Finding a crystal with a target band gap among crystals of space group R-3

The aim is to find which of 15 crystals of space group R-3 has a band gap of 3.827 eV within 0.200 eV. Calculations with LDA in CP2K 2026.2 treat the candidates one after the other. A preceding relaxation with PBEsol provides the crystal structures used here.

The candidates and their known mean atomic mass are as follows.

```
candidate,mean atomic mass (u)
Cr2Se3,68.18
KBrF6,29.12
ScGaBi2O6,62.86
CdSnO3,55.82
NiMo6Se8,84.41
AlIn3O6,46.74
CoNiO3,33.12
ScInB2O6,27.74
La2TiFeO6,47.75
Zr3CN,59.94
ZnCoO3,34.46
MgNi4S6,41.04
La2ScFeO6,47.46
Ga2O3,37.49
Sc2O3,27.58
```

The choice of candidates follows a trend seen in earlier results for crystals of space group R-3. In these, a higher mean atomic mass usually comes with a smaller band gap.

We start with CdSnO3 and obtain a band gap of 0.901 eV.

The result lies below the target, which points to Sc2O3 with its lower mean atomic mass of 27.58 u. It yields 4.041 eV.

From a straight line through the two most recent results, the target corresponds to a mean atomic mass of about 29.50 u. The closest remaining crystal is KBrF6 (29.12 u), with a result of 3.857 eV.

The crystal thus meets the target of 3.827 eV, and no further candidate is needed.